## Selection by Fermi velocity within a set of crystals that contain aluminium

Among 11 crystals that contain aluminium, the crystal with a Fermi velocity of 2.25 ×10⁵ m/s, within 0.30 ×10⁵ m/s, was searched for by calculating candidates individually with optB88-vdW in VASP. Prior to these calculations, all structures were relaxed with PBEsol. The mean atomic mass, which is already known for every candidate, is listed below.

| candidate | mean atomic mass (u) |
|---|---|
| VAlN2 (P-4m2) | 26 |
| TiAlN2 (P-4m2) | 26 |
| AlInAs2 (Amm2) | 73 |
| AlInBi2 (Amm2) | 140 |
| AlRuN2 (P-4m2) | 39 |
| Cr2Al (I4/mmm) | 44 |
| AlInP2 (P-6m2) | 51 |
| MnAl2Co (P4/mmm) | 42 |
| TiAlCoRh (P4mm) | 59 |
| Al2BiP (R-3m) | 73 |
| AlWAs (I4mm) | 95 |

In previous work on crystals that contain aluminium, crystals with a higher mean atomic mass were found for the most part to have a higher Fermi velocity. This observation informed the order in which candidates were examined. The first candidate, Cr2Al, gave a Fermi velocity of 2.75 ×10⁵ m/s. To lower the value, a candidate with a lower mean atomic mass was selected. AlRuN2, with 39 u, gave 2.43 ×10⁵ m/s. This crystal thus satisfies the target of 2.25 ×10⁵ m/s and concludes the search.